The task is to locate the biaxial strain in the (10-10) plane at which GaIn3Se4 (P3m1) reaches a minimum direct gap of 0.209 eV, with a tolerance of 0.005 eV. Calculations were done with PBE+D3(BJ) in CP2K. Runs are available only at -2, -1, 0, +1 and +2 %.

A first calculation at 0 % returns 0.234 eV. That is too high, and one run does not show which way to go. A second run at -2 % gives 0.185 eV. The next setting comes from a straight line through the last two runs, which hits the target at roughly -1.0 %. Nearest available is -1 %, with 0.211 eV. Since this is within tolerance, the search ends after three runs.